The question here is which pressure gives MgBe2N2 (P-3m1) an isotopically pure lattice thermal conductivity at 300 K of 50.5 W/(m K), within 0.4 W/(m K). We calculate the isotopically pure lattice thermal conductivity at 300 K with PBEsol, using VASP 6.6.1. We can only run the calculations at 0, 1.5, 3 and 4.5 GPa.

We begin with a run at 0 GPa, which gives 42.7 W/(m K). I start at one end of the range, and the result falls short. This leaves settings on one side only. With 1.5 GPa, the value becomes 45.2 W/(m K). A linear estimate from the last two points puts the target at about 4.7 GPa. The closest setting available is 4.5 GPa, and it yields 50.4 W/(m K). The result falls within the tolerance, so no further run is needed.